# Finding the uniaxial strain along z that gives GaSb (zinc blende) the shortest interatomic distance we want

We want to find the uniaxial strain along z at which GaSb (zinc blende) has a shortest interatomic distance of 2.629 Å, give or take 0.001 Å. To get there, we run r2SCAN in the unnamed plane-wave code. The runs are limited to -3, -2.5, -2, -1.5, -1, -0.5 and 0 %, with nothing in between.

Starting at -1 %, we get 2.647 Å.

We know that stretching a crystal usually moves its atoms apart. With the current value too high, the sensible next step is -2.5 %, and that gives 2.633 Å.

If you draw a straight line through the last two points, it reaches the target near -2.93 %. So we go to -3 %, the closest available, and get 2.629 Å.

That lands inside the tolerance around the target of 2.629 Å, so we stop.